### A crystal with the chosen volume per atom among crystals that contain aluminium

Of 11 crystals that contain aluminium, I want the one whose volume per atom is 22.887 Å³, within 0.600 Å³. Calculations with TPSS in VASP 6.6.1 are done for one candidate at a time. The candidates and their known mean atomic masses are:

| candidate | structure | mean atomic mass (u) |
|---|---|---|
| AlBN2 | Pca2_1 | 16 |
| AlGa2As3 | I-4m2 | 65 |
| AlIn5N6 | R3 | 57 |
| YAlN2 | R-3m | 36 |
| Al2InAsP2 | P3m1 | 51 |
| Al3BN4 | P-43m | 18 |
| AlN | wurtzite | 20 |
| AlBAs2 | R3m | 47 |
| Al2SbAs | P-4m2 | 63 |
| Al2InBP4 | P3m1 | 38 |
| TaAlN | P4/nmm | 74 |

The choice is guided by earlier results for crystals that contain aluminium. In these, crystals with a higher mean atomic mass mostly also have a larger volume per atom. First candidate: AlBN2, with a volume per atom of 7.936 Å³. Since the value is too low, a higher mean atomic mass is needed. Al2SbAs has 63 u and gives 26.448 Å³. The result is above the target. I turn to a crystal with a lower mean atomic mass, Al2InAsP2 (51 u), which gives 23.290 Å³. This is the crystal that was looked for, so the search ends here.